Adjustment of biaxial strain in the (0001) plane to set the minimum direct gap of Ba3Nb2ZnO9 (P-3m1)

Target: a minimum direct gap of 3.04 eV for Ba3Nb2ZnO9 (P-3m1), to within 0.02 eV. Variable: biaxial strain in the (0001) plane. Calculations: vdW-DF-cx, SIESTA 5.4.2. The crystal structures were relaxed beforehand with PBE. Calculations are available only at -2.4, -1.2, 0, +1.2 and +2.4 %.

The search begins at 0 % with a result of 2.97 eV. The value falls short of the target. One run does not show which way to go, so the next is at -2.4 %, giving 3.12 eV. The straight line through the previous two results meets the target at roughly -1.1 %, so the next run is at -1.2 %, the closest setting available. It gives 3.05 eV. This satisfies the tolerance for the target value 3.04 eV, and the search ends after three runs.